Searching among crystals of space group P-43m for a given elastic constant C44

Which of 11 crystals of space group P-43m has an elastic constant C44 of 276.7 GPa, within 10.0 GPa? The elastic constant C44 is calculated with LDA in CP2K, one candidate at a time. Earlier calculations give the mean nearest-neighbour distance for every candidate. The values are as follows.

```
candidate  mean nearest-neighbour distance (Å)
Cs4TiSe4                                  2.89
Si3C5                                     1.72
Ge7C                                      2.20
SnC7                                      1.69
Rb4TiSe4                                  2.82
Al4As3P                                   2.40
In4As3P                                   2.57
AlIn3N4                                   1.99
SiSn7                                     2.67
Si7Ge                                     2.34
GaIn3As4                                  2.52
```

For crystals of space group P-43m, earlier results indicate that the elastic constant C44 is mostly lower where the mean nearest-neighbour distance is larger. This serves as a guide. Starting with Si7Ge, the result is 77.8 GPa. Since the value is too low, the search moves to a smaller mean nearest-neighbour distance. SnC7, with 1.69 Å, gives 274.0 GPa. The result matches the target of 276.7 GPa within the tolerance. This crystal is the one looked for.